# Selecting from crystals that contain sodium by shear modulus

Using the unnamed code with PBE, we calculate the shear modulus of 12 crystals that contain sodium, one at a time, until one reaches 55.3 GPa within 4.0 GPa.

We start from the mean nearest-neighbour distance of the candidates, as found in earlier calculations.

```json
[
  {"candidate": "Na2Te (P6_3/mmc)", "mean nearest-neighbour distance (Å)": 3.187},
  {"candidate": "NaCuAg2I4 (P-42m)", "mean nearest-neighbour distance (Å)": 2.760},
  {"candidate": "Na6AgAuO4 (Cmmm)", "mean nearest-neighbour distance (Å)": 2.173},
  {"candidate": "NaSc3HgSb2As2 (Cmm2)", "mean nearest-neighbour distance (Å)": 2.752},
  {"candidate": "Na7LiSe4 (P-43m)", "mean nearest-neighbour distance (Å)": 2.899},
  {"candidate": "Na4MgTe2BrCl (I4mm)", "mean nearest-neighbour distance (Å)": 2.819},
  {"candidate": "Na2TaNbO6 (P4/m)", "mean nearest-neighbour distance (Å)": 2.104},
  {"candidate": "Na5Li2AgO4 (C2/m)", "mean nearest-neighbour distance (Å)": 2.145},
  {"candidate": "NaLaZrTiO6 (P2/m)", "mean nearest-neighbour distance (Å)": 2.107},
  {"candidate": "Cs2NaMoF6 (Fm-3m)", "mean nearest-neighbour distance (Å)": 2.337},
  {"candidate": "NaLiTaNbO6 (R3)", "mean nearest-neighbour distance (Å)": 1.980},
  {"candidate": "KNaAu2S2 (Amm2)", "mean nearest-neighbour distance (Å)": 2.568}
]
```

For crystals that contain sodium, earlier results suggest that the shear modulus is mostly lower where the mean nearest-neighbour distance is larger, and the search follows this trend. The first result, for NaCuAg2I4, is 5.4 GPa. The result is below the target. Next is Na6AgAuO4, with a smaller mean nearest-neighbour distance of 2.173 Å, giving 15.2 GPa. The value is too low, and NaLiTaNbO6, having a smaller mean nearest-neighbour distance of 1.980 Å, is therefore examined. It gives 54.3 GPa. That matches the target of 55.3 GPa, so this is the crystal sought.